We look for an entropy at 298 K of 19.28 J/(K·mol of atoms), within 0.90 J/(K·mol of atoms), among 14 crystals of space group C2/m, calculating one candidate at a time with PET-OMAD-S in UPET 0.3.1. Each candidate's mean nearest-neighbour distance is known from earlier calculations and is shown below.

| candidate | mean nearest-neighbour distance (Å) |
|---|---|
| AlNi | 2.44 |
| Na3Sc2InS6 | 2.65 |
| BaSr3Li4P4 | 2.74 |
| In2Cu3RhO6 | 1.90 |
| K3La2YTe6 | 3.20 |
| NaLi2Y3S6 | 2.70 |
| Na3ScIn2S6 | 2.67 |
| SrCaMg4Sb4 | 2.93 |
| NaLi2Rh3O6 | 2.08 |
| TaAs2 | 2.60 |
| Y2Si2O7 | 1.75 |
| Ba3SrLi4P4 | 2.79 |
| Al2InCu3O6 | 1.88 |
| Ca6As2PI3 | 2.96 |

For crystals of space group C2/m, earlier results suggest that the entropy at 298 K is mostly higher when the mean nearest-neighbour distance is larger. We let this guide the search.

The calculation for In2Cu3RhO6, the first candidate, gives 22.75 J/(K·mol of atoms). That is too high, so the next crystal should have a smaller mean nearest-neighbour distance: Y2Si2O7, with 1.75 Å. It gives 17.09 J/(K·mol of atoms). Fitting a straight line to the last two points suggests a mean nearest-neighbour distance of about 1.81 Å. The candidate closest to that is Al2InCu3O6 (1.88 Å): 19.48 J/(K·mol of atoms). That matches 19.28 J/(K·mol of atoms) closely enough, and we have found our crystal.